The question for this entry: which of 12 crystals that contain tantalum has a formation energy of -0.7440 eV/atom, within 0.0900 eV/atom? We calculate the formation energy with r2SCAN+rVV10 in VASP 6.6.1, one candidate at a time. Before starting, it helps to have the mean nearest-neighbour distance of each candidate at hand. These values come from earlier calculations:

| candidate | structure | mean nearest-neighbour distance (Å) |
|---|---|---|
| TaS2 | R-3m | 2.47 |
| NaTa2AgO6 | Amm2 | 2.13 |
| Ta2WMoP4 | Pmm2 | 2.47 |
| TaMo3 | Fm-3m | 2.75 |
| TaMo3Te8 | Imm2 | 2.73 |
| TaS2 | P6_3/mmc | 2.47 |
| TaNbTe3S | P3m1 | 2.69 |
| TaAlRu2 | P4/mmm | 2.65 |
| TaCoNiSi2 | I-4m2 | 2.33 |
| TaMo2Te4Se2 | P3m1 | 2.68 |
| Ba2HfTaO6 | Fm-3m | 2.21 |
| Ta2VN3 | P-6 | 2.05 |

Earlier results tell us that for crystals that contain tantalum, the formation energy is mostly higher when the mean nearest-neighbour distance is larger. That guides the choice here.

For Ba2HfTaO6, the first candidate, the formation energy is -3.5224 eV/atom. Since we fell short, we look for a larger mean nearest-neighbour distance. TaMo3, at 2.75 Å, gives -0.1212 eV/atom. The linear estimate says a mean nearest-neighbour distance of about 2.65 Å. We pick TaAlRu2, whose mean nearest-neighbour distance of 2.65 Å is the closest available, and obtain -0.7398 eV/atom. That is close enough to -0.7440 eV/atom, and this crystal is the one we were after.